## Locating the share of Hf replaced by Ge at which Hf3N2O3 (Cmcm) attains a required formation energy

The aim here is to find the share of Hf replaced by Ge for which Hf3N2O3 (Cmcm) has a formation energy of -0.88 eV/atom, to within 0.09 eV/atom. Calculations were carried out with the unnamed code at the PBEsol level. Runs are available at 0, 33.3, 50, 83.3 and 100 % and at no other settings.

The first run, at 83.3 %, gives -1.14 eV/atom.

This is too low, and since a single run does not indicate which direction to take, a second run was performed at 100 %. It gives -0.90 eV/atom.

With the target of -0.88 eV/atom now matched within the tolerance, the search ends after two runs.